Using r2SCAN in VASP, we search for the pressure that gives AlGa2P3 (Cm) a density of 3.64 g/cm³, within 0.01 g/cm³. Only the settings 0, 1, 2, 3 and 4 GPa were available for the calculations.

At 2 GPa, the first calculation gives 3.61 g/cm³.
The value so far is too low. Since pressure raises the density, the next setting should lie on the side that corrects this, so we try 3 GPa, which gives 3.64 g/cm³.
That is close enough to the target of 3.64 g/cm³, and the search stops after two runs.